To find the biaxial strain in the (100) plane at which In4Te2SeS (Cm) has a volume per atom of 30.401 Å³, within 0.040 Å³, a series of PET-OMat-S calculations was run in UPET. Only the settings -2.25, -1.5, -0.75 and 0 % were available for the runs.

The search begins at 0 %, with a result of 31.193 Å³. At this point the result is too high. It is known that stretching a crystal usually gives it more volume. This points the search toward -1.5 %, where the value is 30.676 Å³. According to a straight line through the previous two runs, the target lies at about -2.30 %. At -2.25 %, the setting closest to this, the calculation gives 30.427 Å³. That value is close enough to the target of 30.401 Å³, and no further runs are needed.